### Finding the biaxial strain in the (001) plane that gives MgW (Cmmm) a chosen volume per atom

At which biaxial strain in the (001) plane does the volume per atom of MgW (Cmmm) come to 16.79 Å³? The tolerance is 0.04 Å³. To answer this, I ran PET-OMAD-S calculations in UPET. Results can be computed for -1.5, -0.75, 0, +0.75 and +1.5 %, but not for any other setting.

The search begins at 0 %. Here the result is 16.62 Å³. So far the result is too low. Since stretching a crystal usually gives it more volume, the next setting should be +0.75 %. The run with +0.75 % gives 16.81 Å³. This result is within the tolerance of the target. The search ends here. An interpolation between the runs gives about +0.671 % for exactly 16.79 Å³.